The aim was to find the biaxial strain in the (0001) plane at which the volume per atom of GaInS2 (P-6m2) reached 24.04 Å³, within 0.04 Å³. This was determined by calculations with PBE+D3(BJ) in VASP 6.6.1. Only the settings 0, +0.75, +1.5 and +2.25 % were open to calculation.

The run at 0 % came first and gave 23.82 Å³. The value so far was too low. Since stretching a crystal usually gives it more volume, the next run used +0.75 %, which gave 24.07 Å³. The result at +0.75 %, 24.07 Å³, met the target of 24.04 Å³, which ended the search after two runs. By interpolation between the runs, a result of exactly 24.04 Å³ would correspond to about +0.660 %.